Selection among indium-doped crystals of a crystal with a prescribed substitution energy

Among 15 indium-doped crystals, a crystal is sought whose substitution energy is 1.660 eV, to within 0.200 eV. For this purpose the substitution energy is calculated candidate by candidate with PBE using the unnamed code. The distance to the site's neighbours of each candidate is known from earlier calculations and is listed in the table below.

```
candidate  crystal structure                                                               defect  mean distance to neighbours (Å)
HfGe2Sn                  R3m                                           In-doped, cell of 28 atoms                             2.72
TiMoN2              P6_3/mmc                                           In-doped, cell of 32 atoms                             2.29
TiNiSi2                 Pmmm                                           In-doped, cell of 32 atoms                             2.81
Y2ZnPt                P4/mmm                                           In-doped, cell of 32 atoms                             3.33
SiGe11                  P3m1                                           In-doped, cell of 48 atoms                             2.60
Y2Si2O7                 C2/m                                           In-doped, cell of 44 atoms                             2.21
NiSi2               fluorite                                           In-doped, cell of 24 atoms                             2.49
Ge3Sn                    R3m                                           In-doped, cell of 28 atoms                             2.73
Tl                       hcp   In-doped, −1% biaxial strain in the (0001) plane, cell of 36 atoms                             3.51
TiSi2                   Fddd  In-doped, +2.4% biaxial strain in the (001) plane, cell of 36 atoms                             2.81
SiGe3O8                 P2/m                                           In-doped, cell of 48 atoms                             2.10
AlGa5N6                   Cm                                           In-doped, cell of 48 atoms                             2.12
CdSO4                 Pmn2_1                                           In-doped, cell of 24 atoms                             2.46
Cu3HgC                  R-3m                                           In-doped, cell of 35 atoms                             2.85
Si8GeC7                   Pm                                           In-doped, cell of 32 atoms                             2.20
```

Earlier results for indium-doped crystals show that those with a larger distance to the site's neighbours mostly have a lower substitution energy. This is used to guide the choice of candidates.

The calculation is first performed for In-doped SiGe3O8, yielding a substitution energy of 5.152 eV. A crystal with a larger distance to the site's neighbours is needed because the last value is too high. The choice falls on In-doped Cu3HgC (distance to the site's neighbours 2.85 Å), which gives -0.042 eV. A straight line through the last two points meets the target at a distance to the site's neighbours of about 2.60 Å. The candidate nearest to this among those left is In-doped SiGe11 (2.60 Å), which gives 0.608 eV. If the last two results are joined by a straight line, the target corresponds to a distance to the site's neighbours of about 2.20 Å. Among the remaining crystals, In-doped Si8GeC7, at 2.20 Å, lies nearest. It yields 1.008 eV. Since the value falls short of the target, a candidate with a smaller distance to the site's neighbours is chosen, namely In-doped AlGa5N6 (2.12 Å). The calculation yields 1.597 eV. Since this value lies within the tolerance, the crystal is identified as the one that was sought, five runs having been made in all.